Step by step: reaching a chosen lattice parameter a in LaS (rock salt) by changing the pressure

At which pressure does the lattice parameter a of LaS (rock salt) reach 5.88 Å, within 0.01 Å? We answer this with calculations using PET-OMat-S in UPET. Runs are available at 0, 1.5, 3, 4.5 and 6 GPa and at no other settings.

The first run, at 4.5 GPa, gives 5.78 Å. It helps to recall that pressure usually shortens the lattice parameters. With the value too low, this points us toward 3 GPa, which gives 5.81 Å.

Drawing a straight line through the last two results, we expect the target near -0.5 GPa. We run at 0 GPa, the closest setting we can use, and get 5.88 Å. That result is close enough to 5.88 Å, and we can stop.